Which of the 14 crystals that contain gallium reaches a volume per atom of 31.676 Å³, within 0.800 Å³, follows from calculations with PET-OMat-S in UPET, run for one candidate at a time. The following table lists the mean atomic mass of each candidate, which is already known.

\begin{tabular}{lr}
\hline
candidate & mean atomic mass (u) \\
\hline
GaIn3Sb3As (Pmm2) & 106.80 \\
SrGaNO2 (P4/mmm) & 40.67 \\
Ga3SbP4 (I-42m) & 56.85 \\
Al4GaP7N12 (P3m1) & 23.44 \\
Ga2Cu2SeS3 (C2) & 55.21 \\
GaNiIrBi (Pmn2\_1) & 132.40 \\
Al2Ga2SbAs3 (R3m) & 67.49 \\
Ga2In2Sb3As (R3m) & 101.16 \\
Al3GaIn2P6 (P-4m2) & 47.18 \\
GaFe3 (P6\_3/mmc) & 59.31 \\
GaIn2N3 (Cm) & 56.90 \\
GaB3SbN3 (R3m) & 33.24 \\
AlGa2PN2 (P3m1) & 37.57 \\
V2AlGaO6 (R3) & 29.46 \\
\hline
\end{tabular}

In earlier results for crystals that contain gallium, the volume per atom is mostly larger when the mean atomic mass is higher. The candidates are chosen with this in mind. The first result, for Ga3SbP4, is 23.384 Å³. Since the value lies below the target, the search picks GaIn3Sb3As, whose mean atomic mass of 106.80 u is higher. It gives 33.108 Å³. A straight line through the last two results puts the target at a mean atomic mass of about 99.44 u. Among the remaining candidates, Ga2In2Sb3As comes nearest (101.16 u) and gives 31.545 Å³. This crystal is the one the search looks for, so the search stops here.